Selection of a crystal from crystals of space group I-42m for a set longitudinal speed of sound

To identify which of 10 crystals of space group I-42m had a longitudinal speed of sound of 4.1 km/s within 0.1 km/s, the candidates were calculated individually with PET-OMat-S+D3(BJ) in UPET 0.3.1.

Values of the mean atomic mass, already known for every candidate, are given in the table below.

| candidate | mean atomic mass (u) |
|---|---|
| AlAgHg2Te4 | 130.8 |
| Ga2CdSnAs4 | 83.8 |
| MgCu2GeTe4 | 91.8 |
| Al2CuAgTe4 | 92.0 |
| Cu2HgGeTe4 | 113.8 |
| Cd4TeSeS2 | 90.0 |
| Ga2CdGeAs4 | 78.0 |
| B4Sb2AsP | 49.1 |
| Al4Sb2AsP | 57.2 |
| Ga2CdPbAs4 | 94.8 |

Earlier work on crystals of space group I-42m had shown a general tendency for a higher mean atomic mass to accompany a lower longitudinal speed of sound, and the search followed this tendency.

Starting with Cu2HgGeTe4, the calculation gave 3.4 km/s. To raise the result, a candidate with a lower mean atomic mass was selected, namely Al2CuAgTe4 (92.0 u). It gave 3.8 km/s. By a linear estimate from the two latest results, the target corresponds to a mean atomic mass of about 75.7 u. The closest remaining candidate, Ga2CdGeAs4 at 78.0 u, yielded 4.3 km/s. A straight line through the last two results put the target at a mean atomic mass of about 83.6 u. Of the candidates left, Ga2CdSnAs4 came nearest, at 83.8 u, and it gave 4.1 km/s. This result identified the crystal that had been sought, after four runs.